For Ga2CdGeN4 (I-4), the biaxial strain in the (001) plane giving a density of 6.40 g/cm³, within 0.01 g/cm³, was sought. The runs used PBEsol in VASP. Runs were available for -1.5, -0.75, 0, +0.75 and +1.5 %, and only for these.

The search began at 0 %, which gave 6.49 g/cm³. The result up to this point was too high, and stretching a crystal usually lowers its density. The search accordingly moved to +0.75 %, where the value was 6.45 g/cm³.

A linear estimate from the last two runs put the target at about +1.69 %. The run was made at +1.5 %, the closest setting available, and gave 6.41 g/cm³. With this the target of 6.40 g/cm³ was met within the tolerance, and the search stopped.